For SiGe (zinc blende), the share of Ge replaced by C giving a volume per atom of 12.3 Å³, within 0.6 Å³, is located through PET-MAD-S 1.6 calculations in UPET. Permitted settings for the runs are 0, 25, 50, 75 and 100 %. Intermediate values are not available.

A first calculation at 0 % yields 21.4 Å³. The first run already used a setting at the end of the range, and its value came out too high. That leaves only the settings on one side of it, so the next run uses 50 %. It gives 15.0 Å³.

The last two runs, joined by a straight line, meet the target at roughly 71 %. The next run is at 75 %: 12.5 Å³. This is close enough to 12.3 Å³. The search is complete.